This section describes how I searched 10 films with (010) faces for an ionisation energy of 6.65 eV (within 0.10 eV), computing the ionisation energy for each candidate in turn with r2SCAN in the unnamed plane-wave code.

The band gap of each candidate is known from earlier calculations and is listed below.

```
candidate           crystal structure    film  band gap (eV)
MgSc2GeO6(010)                 P2_1/c   8.0 Å            3.5
BaH2(010)                        Pnma   6.2 Å            3.3
ZnCd2Hg3Te3S3(010)                 Cm  19.5 Å            0.5
Ag2SiTe3(010)                  Cmc2_1   7.6 Å            1.3
ZnCd2Hg2S5(010)                    Cm   8.1 Å            1.7
YCN(010)                         C2/m   5.6 Å            0.4
NbGaO4(010)                      P2/c  16.7 Å            3.4
YSc2N3(010)                      C2/m  14.8 Å            0.5
Sc4AlGaN6(010)                   C2/m   9.2 Å            1.4
Mg2CdSe3(010)                      Cc  19.0 Å            2.6
```

To choose among the candidates, I relied on earlier results for films with (010) faces: in these, the ionisation energy is mostly higher where the band gap is larger.

The ionisation energy of ZnCd2Hg2S5(010), the first candidate, is 6.08 eV. The value is below the target. Moving to a larger band gap, I calculated BaH2(010), whose band gap is 3.3 eV, and found 3.91 eV. Contrary to expectation, BaH2(010) ends up further from the target, a reminder that the band gap is not all that counts. I continued from this point. Since the result falls short of the target, the next candidate has a larger band gap. I took MgSc2GeO6(010) (3.5 eV) and obtained 6.58 eV. With this result, the crystal meets the target value 6.65 eV, and no further candidates were needed.